# Pressure as a means of setting the density of Rh (fcc)

At which pressure does the density of Rh (fcc) come to 13.36 g/cm³, within 0.06 g/cm³? This question is addressed by PBE calculations performed with the unnamed plane-wave code. The search is restricted to the discrete settings -2, -1, 0, 0.9, 2.1, 4.5, 9, 15, 22.5 and 30 GPa.

At 0 GPa, the first run returns 12.16 g/cm³. The present value is too low. Because pressure raises the density, the appropriate next setting is 4.5 GPa, and this yields 12.37 g/cm³. A linear estimate from the two latest runs gives approximately 25.71 GPa. Running at the nearest available setting, 22.5 GPa, yields 13.08 g/cm³. A linear estimate based on the last two runs places the target near 29.60 GPa. The closest setting available is 30 GPa, which yields 13.34 g/cm³. This value meets the target within the tolerance, and no further calculations are required.